### Determination of the biaxial strain in the (100) plane that gave AlBN2 (P-4m2) the wanted density

Calculations with r2SCAN in GPAW 26.7.0 were run to find the biaxial strain in the (100) plane that brought the density of AlBN2 (P-4m2) to 3.431 g/cm³ within 0.010 g/cm³. Runs were restricted to -2, -1, 0, +1 and +2 %.

Run one was done at +1 % and gave 3.322 g/cm³. Because stretching a crystal usually lowers its density, and because the value so far was too low, the search continued with 0 %. This run gave 3.377 g/cm³. By linear estimate from the two latest runs, the target lay near -1.0 %. The next run used -1 % and gave 3.432 g/cm³. The tolerance was met, and the search ended here.

A complete log of the runs, in order of execution, follows.

```
strain (%)	density (g/cm³)
1	3.322
0	3.377
-1	3.432
```